Goal: a maximum zone-centre phonon frequency without LO shift of 194 cm⁻¹, within 7 cm⁻¹, among 11 crystals that contain antimony. One candidate per run, calculated with RPBE in SIESTA. The mean atomic mass is available for all candidates beforehand:

```
candidate,structure,mean atomic mass (u)
Al3Sb2P,I-4m2,59
GaAlSb2,P-4m2,85
In2SbAs,P3m1,107
In2SbAs,P-4m2,107
KSbO2,R-3m,48
Li2PbSbN,P4/mmm,71
Ga3Sb2P,I-4m2,81
AlSb,zinc blende,74
In3Sb2P,I-4m2,103
NiReSb,half-Heusler,122
Al2SbAs,P-4m2,63
```

Within crystals that contain antimony, candidates with a higher mean atomic mass have mostly shown a lower maximum zone-centre phonon frequency without LO shift in earlier results, which directs the selection.

The first candidate is Li2PbSbN, with a maximum zone-centre phonon frequency without LO shift of 370 cm⁻¹. Since the value is too high, the next candidate is In2SbAs (P3m1), whose mean atomic mass is higher (107 u). Result: 197 cm⁻¹. This crystal is the match, found after two runs.